### Finding the pressure that gives MgAgSb (half-Heusler) a chosen density

For MgAgSb (half-Heusler), the question is which pressure brings the density to 6.60 g/cm³ within 0.04 g/cm³. Calculations with PBEsol in GPAW 26.7.0 were used to find out. For this part of the report, the only settings that could be modelled were 0, 1.5, 3 and 6 GPa.

I started at 0 GPa, which gives 6.25 g/cm³. It is known that pressure raises the density. As the result up to this point was too low, this pointed towards 3 GPa, which gave 6.50 g/cm³. Moving in the same direction but further, to 6 GPa, gives 6.72 g/cm³. Although 6.60 g/cm³ falls between the results for the adjacent settings 3 GPa and 6 GPa, neither result is within the tolerance, so no suitable setting was found. The best available is 3 GPa, which gives 6.50 g/cm³. A linear estimate between the two places the target at about 4.4 GPa.

A summary of each run, in the sequence in which they were made, is given in the table below.

| pressure (GPa) | density (g/cm³) |
|---|---|
| 0 | 6.25 |
| 3 | 6.50 |
| 6 | 6.72 |